The share of Pb replaced by Sn giving SrPb3 (Cu3Au type) a volume per atom of 32.037 Å³ (within 0.200 Å³) is sought. Each run uses MACE-MPA-0 in MACE. Runs are available only at 0, 33.3, 66.7 and 100 %.

Start at 66.7 %. Result: 30.084 Å³.

Value too low. Probe at 33.3 % to find the direction: 31.087 Å³.

From a linear fit to the last two runs, target near 2 %. Closest setting 0 % gives 32.114 Å³.

That meets the tolerance. No further runs needed.